Which of 15 crystals that contain indium has a band gap of 0.487 eV, within 0.050 eV? The band gap is calculated for one candidate at a time with LDA in CP2K 2026.2. Before the search begins, the volume per atom of each candidate is taken from earlier calculations and listed in the table that follows.

| candidate | volume per atom (Å³) |
|---|---|
| Y2InN3 (Pmmm) | 13.5 |
| GaInTe3 (Cmc2_1) | 30.9 |
| In2SbAs (R3m) | 30.7 |
| In2Ag2Si (Cm) | 19.2 |
| AlIn2Sb2P (I-4m2) | 28.8 |
| In2BiSb3 (P-6m2) | 27.4 |
| ZnIn2O4 (spinel) | 12.5 |
| Ga5InN6 (Cm) | 11.8 |
| In10SbAs6P3 (P1) | 27.4 |
| Ga2In2AsP3 (Amm2) | 22.8 |
| Sc2InN3 (Immm) | 11.4 |
| GaIn3Te4 (I-42m) | 29.1 |
| AlIn3N4 (Cm) | 13.9 |
| Ga2InAs2P (P3m1) | 23.1 |
| InCuSnO4 (Imma) | 12.3 |

Among crystals that contain indium, a larger volume per atom has mostly gone with a smaller band gap in earlier results. This trend guides the choice of candidates.

The first calculation is for In2Ag2Si. Its band gap comes out as 0.000 eV.

The last result falls short of the target, so Sc2InN3 is calculated next, with a smaller volume per atom of 11.4 Å³. It gives 1.003 eV.

From the last two points, a straight line predicts a volume per atom of roughly 15.4 Å³. The nearest remaining crystal is AlIn3N4, with 13.9 Å³. It yields 0.469 eV.

The search is complete after three runs, because this crystal matches the target within the tolerance.